We want the biaxial strain in the (0001) plane that brings the strain normal to the plane of MnZnSeS (P3m1) to 0.561 %, to within 0.100 %. Calculations with MACE-MPA-0 in MACE are used to find it. In this workflow the setting can take the values -1.6, -0.8, +0.8 and +1.6 % and nothing in between.

Our first setting is +1.6 %. The result is −1.287 %.
The current value is too low. Since a crystal that is stretched in a plane usually gets thinner across it, the next setting has to lie on the side that corrects this, which is +0.8 %. It gives −0.639 %.
The linear estimate from the last two runs is about −0.68 %, so the next run is at −0.8 %, the nearest available setting. It gives 0.626 %.
That is close enough to 0.561 % to fall within the tolerance, and the search stops after three runs.